# Picking one of the crystals of space group R3m that contain sulfur by its bulk modulus

Our task is to find a crystal. It should have a bulk modulus of 82 GPa, within 2 GPa. The candidates are 13 crystals of space group R3m that contain sulfur, and we calculate them one by one with PET-MAD-S 1.6 in UPET.

We already know the mean nearest-neighbour distance for every candidate from earlier calculations. Here they are.

\begin{tabular}{lr}
\hline
candidate & mean nearest-neighbour distance (Å) \\
\hline
Cd5Te2Se2S & 2.6722 \\
In2CS & 2.2767 \\
B2CS & 1.6925 \\
Mg4CdSe2S3 & 2.4911 \\
Hg5Te2Se2S & 2.6805 \\
Re3WTe4S4 & 2.4878 \\
ZnHgSeS & 2.4197 \\
CdCu4S5 & 2.2754 \\
Zn5Te2Se2S & 2.4559 \\
Zn5Te2S3 & 2.4097 \\
Zn3Cd2SeS4 & 2.4066 \\
NaAlSeS & 2.3349 \\
InCuSeS & 2.4138 \\
\hline
\end{tabular}

We can use earlier results for crystals of space group R3m that contain sulfur. In these, a larger mean nearest-neighbour distance usually comes with a lower bulk modulus. So the mean nearest-neighbour distance helps us choose. The first candidate is InCuSeS. Its bulk modulus comes out as 56 GPa. The target is higher than this. We move to a crystal with a smaller mean nearest-neighbour distance. That is CdCu4S5, at 2.2754 Å. The result is 81 GPa. This crystal fits. The search is over.